MgGeN2 (Pna2_1): setting the band gap by biaxial strain in the (001) plane

The question is which biaxial strain in the (001) plane brings the band gap of MgGeN2 (Pna2_1) to 2.82 eV, within 0.01 eV. Calculations with PBE in ABINIT answer it. Runs are possible only at -2.25, -1.5, -0.75 and 0 %.

The first run, at 0 %, gives 2.63 eV.

The first setting lay at the edge of the range. The resulting value was too low. The search could only continue in one direction. It continued with -0.75 %. The value there is 2.75 eV.

The linear estimate from the last two runs is about -1.19 %. The closest setting on offer is -1.5 %. The result is 2.79 eV.

A straight line through the last two results points to roughly -2.06 %. The next run uses -2.25 %, the nearest setting. It yields 2.82 eV.

This is close enough to 2.82 eV. The search is complete.